This section determines the thickness of a film with (110) faces that gives GaAs (zinc blende) a band gap of 2.32 eV, within 0.05 eV, from PBE0@PBE calculations in GPAW. We relax all crystal structures with PBE before these calculations. The available settings are limited to 4.1, 8.1, 12.2 and 16.3 Å.

The first run, at 16.3 Å, gives 1.93 eV. Since the first run starts from the edge of the range and gives too low a value, the search can only move one way. The run with 8.1 Å follows and gives 2.34 eV. The search therefore ends after two runs, since the result falls within the tolerance.